Finding the share of Be replaced by Mg that gives Be5CdTe6 (P31m) the wanted volume per atom

The goal is a volume per atom of 32.18 Å³, within 0.40 Å³, for Be5CdTe6 (P31m). The setting to adjust is the share of Be replaced by Mg, and each run uses PBEsol in the unnamed plane-wave code. You may choose from 0, 20, 60, 80 and 100 %, and no other settings are possible.

We start at 100 % and obtain 33.51 Å³. Since the starting setting was an extreme one and its result came out too high, the search can only move in one direction. Trying 80 % gives 31.31 Å³. Since 32.18 Å³ lies between the results for the adjacent settings 80 % and 100 %, and neither is within the tolerance, no available setting fits. The best we can report is 80 %, giving 31.31 Å³. Linear interpolation between the two suggests about 88 %.